Maximum atomic spin moment of La2AlRuO6 (P4/mmm) as a function of pressure

At what pressure is the maximum atomic spin moment of La2AlRuO6 (P4/mmm) equal to 0.194 μB, within 0.020 μB? PBEsol calculations in VASP give the answer. The search is limited to 0, 3, 6, 9 and 12 GPa, as runs at other settings are not possible.

At 0 GPa the result is 0.221 μB. Starting at the extreme setting left a value that is too high. Every remaining setting lies on one side. The next run uses 3 GPa and gives 0.145 μB. No available setting reaches 0.194 μB within the tolerance. The results for 0 GPa and 3 GPa, which are neighbours, enclose it. Of these, 0 GPa is closer, giving 0.221 μB. Drawing a straight line between them, the target is met near 1.1 GPa.